Target: band gap of Cs2Pb2BrCl5 (Cmmm) equal to 1.79 eV ± 0.01 eV, varying the shear strain between [010] and [100]. Method: PBE, run in PySCF. Before the calculations reported here, each structure was relaxed using PBEsol. Calculations are available only at the following settings: 0, +1.5, +3 and +4.5 %.

At 0 % the calculation yields 1.85 eV.
With +1.5 %, the next run gives 1.83 eV. This setting was chosen because the first run, made at the outermost available setting, gave a value above the target, which leaves settings on one side only.
Assuming a straight line through the last two results, the target lies near +4.5 %. The run is made at the closest available setting, +4.5 %, and gives 1.75 eV.
The linear estimate based on the last two runs is +3.0 %. At +3 %, the nearest setting available, the result is 1.79 eV.
The deviation from 1.79 eV is within the tolerance. The search is complete after four runs.

Every run from the preceding description appears in the table below, in sequence.

```json
[
  {"strain (%)": 0, "band gap (eV)": 1.85},
  {"strain (%)": 1.5, "band gap (eV)": 1.83},
  {"strain (%)": 4.5, "band gap (eV)": 1.75},
  {"strain (%)": 3, "band gap (eV)": 1.79}
]
```